### Lattice parameter a of ZrO2 (fluorite) as a function of pressure

At which pressure does the lattice parameter a of ZrO2 (fluorite) come to 5.0880 Å, within 0.0040 Å? Calculations with PET-OMat-S in UPET 0.3.1 are used to answer this. The available settings are limited to 0, 3, 6 and 9 GPa.

The initial run is at 0 GPa. It gives 5.1176 Å.

The value so far is too high. Since pressure usually shortens the lattice parameters, the next setting is 3 GPa, which gives 5.0962 Å.

The change was in the right direction but too small. A run further on, at 6 GPa, gives 5.0756 Å.

The search ends without a setting inside the tolerance. Of the two neighbours 3 GPa and 6 GPa, which bracket 5.0880 Å, the closer result comes from 3 GPa, with 5.0962 Å. Interpolating linearly between them gives about 4.2 GPa.

All runs are summarised below in order of execution.

| pressure (GPa) | a (Å) |
|---|---|
| 0 | 5.1176 |
| 3 | 5.0962 |
| 6 | 5.0756 |